At which biaxial strain in the (0001) plane does the mean nearest-neighbour distance of HfSiC2 (R3m) reach 1.947 Å, to within 0.001 Å? Calculations with PET-MAD-S 1.6+D3(BJ) in UPET can answer that. The calculations can only be run at a fixed set of settings: -2, -1, 0, +1 and +2 %.

The search opens at 0 %, with a result of 1.952 Å.
The result so far is too high, and physics points the way: stretching a crystal usually moves its atoms apart. Moving accordingly to −2 % gives 1.941 Å.
A linear estimate puts the target at about −0.9 %. With −1 % as the closest available setting, the calculation returns 1.946 Å.
With that, the target of 1.947 Å is met within the tolerance after three runs.